**Selecting a crystal by band gap from crystals that contain lanthanum**

The question here is which of 13 crystals that contain lanthanum has a band gap of 1.59 eV, within 0.20 eV. I calculated the band gap for one candidate at a time with PBE+D3(BJ) in CP2K. The crystal structures were relaxed beforehand with a different method, PBE.

For all candidates the mean atomic mass is known beforehand, as shown here.

\begin{tabular}{lrr}
\hline
candidate & structure & mean atomic mass (u) \\
\hline
Cs3La3Si2I4 & Cc & 115 \\
LaLuAl2O6 & R32 & 46 \\
LaGaSe3 & R3c & 89 \\
LaGaSe3 & Imma & 89 \\
La4S5O & Cm & 73 \\
La2O3 & Pnma & 65 \\
LaLuS3 & P2\_1/m & 82 \\
LaLuH6 & R-3m & 40 \\
La2Tl2Sb2O & Imm2 & 135 \\
LaCuSO & P4/nmm & 63 \\
La3Sn4 & Cmcm & 127 \\
LaGaSe3 & cubic perovskite & 89 \\
LaLuAl2O6 & Pmma & 46 \\
\hline
\end{tabular}

Earlier results show a tendency among crystals that contain lanthanum: a higher mean atomic mass mostly goes with a smaller band gap. This served as a guide for the choice.

A first calculation for La4S5O gave 2.14 eV. As the result was above the target, the next candidate needed a higher mean atomic mass. LaLuS3, with 82 u, gave 1.83 eV. With the result too high, a higher mean atomic mass was called for, and LaGaSe3 (R3c) (89 u) came next, giving 1.62 eV. The calculation for LaGaSe3 (R3c) gave 1.62 eV, which meets the target of 1.59 eV.